For 15 crystals of three elements, the band gap is not yet known. The crystal that reaches 1.40 eV, within 0.20 eV, is located by calculating the candidates successively with HSEsol in VASP. Structural relaxation preceded these calculations and was carried out with PBEsol. Each candidate is listed below with its mean atomic mass, a quantity already known:

| candidate | structure | mean atomic mass (u) |
|---|---|---|
| MgZnO2 | P4/mmm | 30 |
| HfTiO4 | I4_1/a | 48 |
| ScInN2 | Pmmn | 47 |
| ZrVN2 | P4/mmm | 43 |
| In3As2P | P6_3mc | 88 |
| Ga2SbAs | P-4m2 | 84 |
| AlAgO2 | R-3m | 42 |
| Ga2SbAs | P3m1 | 84 |
| GaIn2P3 | P3m1 | 65 |
| HfRuSe4 | P4/mmm | 99 |
| Ge2SnTe3 | P-3m1 | 108 |
| HfTi3O8 | Cmmm | 38 |
| AlGaO3 | R-3 | 29 |
| InAlN2 | Cm | 42 |
| RbLaS2 | R-3m | 72 |

Earlier results for crystals of three elements show that those with a higher mean atomic mass mostly have a smaller band gap. This guides the choice of candidates.

1. For AlAgO2, the first candidate, the calculation yields 2.87 eV.
2. The value lies above the target. The search therefore turns to GaIn2P3, whose mean atomic mass of 65 u is higher, and obtains 1.35 eV.

This crystal therefore meets the requirement, and the search ends.